**Search among crystals of space group I-4m2 for a given density**

The aim is to find which of 13 crystals of space group I-4m2 has a density of 4.71 g/cm³, within 0.20 g/cm³. The density is calculated with r2SCAN in VASP, one candidate at a time. Known values of the mean atomic mass for the candidates:

```
candidate	mean atomic mass (u)
GeBi2S4	88.40
In2BAsP2	62.89
YSc2AlN4	32.73
Cd5Te3Se2	110.28
Si2Ge3Sn	65.46
In3SbAs2	102.68
Ga2InAs3	79.84
AlB2AsP2	30.91
V3W2C5	58.06
Y2VPO8	32.31
Au4IN	154.80
SiGe9	68.18
ScNbSi2O8	26.84
```

For crystals of space group I-4m2, earlier results show mean atomic masses and densities rising together in most cases, and the choice of candidates follows this.

First, Ga2InAs3 is calculated: 5.39 g/cm³. The value is above the target. A candidate with a lower mean atomic mass, SiGe9 at 68.18 u, gives 5.01 g/cm³. A straight line through the last two results puts the target at a mean atomic mass of about 58.97 u. Of those left, V3W2C5 comes nearest (58.06 u) and gives 8.05 g/cm³. The result for V3W2C5 moved away from the target, against the rule of thumb, so the mean atomic mass does not decide alone. The search continues. Since the value exceeds the target, ScNbSi2O8 follows, with a lower mean atomic mass (26.84 u) and a result of 4.28 g/cm³. The last two results, joined by a straight line, point to a mean atomic mass of about 30.40 u. The nearest candidate left is AlB2AsP2 (30.91 u), which gives 3.40 g/cm³. The result for AlB2AsP2 runs against the rule of thumb and away from the target, showing that more than the mean atomic mass counts. The search goes on. Since the value falls short of the target, YSc2AlN4 follows, with a higher mean atomic mass (32.73 u) and a result of 4.65 g/cm³. This is within tolerance of the target, 4.71 g/cm³, so this crystal is the one sought. The search took six runs.